The thickness of a film with (11-20) faces at which the mean nearest-neighbour distance of Al2AsP (P3m1) reaches 2.3613 Å, within 0.0006 Å, is sought here by calculations with SevenNet-0+D3(BJ) in SevenNet. The settings considered here are restricted to 3.9, 5.9, 7.8 and 9.8 Å.

An initial run is made at 7.8 Å and results in 2.3695 Å. As the value lies above the target and one run alone does not indicate the trend, 9.8 Å is tried next, giving 2.3734 Å. Since the value departed from the target, the direction is reversed and 5.9 Å is examined, giving 2.3690 Å. The previous step fell short in the right direction. The next run is therefore made at 3.9 Å, giving 2.3610 Å. The result is therefore sufficiently close to the target of 2.3613 Å, and no further runs were needed.